For W3MoO12 (P4), which biaxial strain in the (001) plane gives a band gap of 0.5 eV, within 0.1 eV? I find out by running PBE calculations in VASP. Runs are available at -3, -2, -1 and 0 % and at no other setting.

At -3 %, the first result is 1.0 eV. Too high on the first run, at a setting that cannot be pushed further: so the remaining candidates all lie on one side. The next run uses -2 % and gives 0.9 eV.

Still not far enough, although the direction is right. The run at -1 % gives 0.7 eV. I fit a straight line to the last two runs and read off about 0.0 %. The run at 0 %, the nearest available setting, gives 0.4 eV. Close enough: the search finishes here, after four runs in total.